Exercise: at which thickness of a film with (10-10) faces does the electron affinity of AlInCu2O4 (P-3m1) reach 4.345 eV, within 0.008 eV? We answer this with calculations using PBE+D3(BJ) in SIESTA 5.4.2. All structures were first relaxed. This was done with PBEsol. A calculation is possible at 5.3, 8, 10.6 and 13.3 Å, but at no other setting.

At 5.3 Å, the first calculation gives 4.228 eV.
The first run used a setting at one end of the range, and its value is too low. Only settings on one side remain. The next run uses 10.6 Å. It gives 4.382 eV.
Between 5.3 Å and 10.6 Å the value passes the target. We run at 8 Å and get 4.344 eV.
The result lies within the tolerance. We are done after three runs.